The question is simple to state: what biaxial strain in the (0001) plane gives SnSeS (P3m1) a mean nearest-neighbour distance of 2.625 Å, to within 0.002 Å? Calculations with PBE+D3(BJ) in VASP 6.6.1 provide the answer. I can only run the calculation at the following settings: -1.6, -0.8, 0, +0.8 and +1.6 %.

The first run, at 0 %, gives 2.643 Å.

My result is too high at this point. Since stretching a crystal usually moves its atoms apart, the next setting should be -1.6 %. It gives 2.626 Å.

This result lies within the tolerance of the target value, so no further run is needed.